At which pressure does the minimum direct gap of BaTiO3 (R3m) reach 3.48 eV, within 0.01 eV? HSE06 calculations in Quantum ESPRESSO 7.5 answer this. A relaxation with PBEsol provides the crystal structures used here. Only 0, 4, 8 and 16 GPa are available as settings for the runs.

We begin with 0 GPa. The result is 4.03 eV. We start at the end of the available settings, and the value comes out too high. The remaining settings all lie on one side, so we take 4 GPa next and find 3.74 eV. The last two runs, joined by a straight line, reach the target near 7.6 GPa. The run at 8 GPa, the nearest setting, returns 3.47 eV. This matches the target 3.48 eV within the tolerance, so no further run is needed. The search uses three runs.